# Which biaxial strain in the (001) plane gives SrTe (rock salt) the wanted in-plane stress

The question here is which biaxial strain in the (001) plane brings the in-plane stress of SrTe (rock salt) to 0.66 GPa, within 0.10 GPa. I ran PBE in SIESTA 5.4.2 to find it. The available runs cover -1.6, -0.8, +0.8 and +1.6 % and nothing in between.

Starting at -1.6 %, I obtain -1.65 GPa.

At this point the value was too low, and it is known that more stretching needs more tensile stress. Following that, I tried +0.8 %, which gave 0.66 GPa. That is close enough, so no further runs were needed.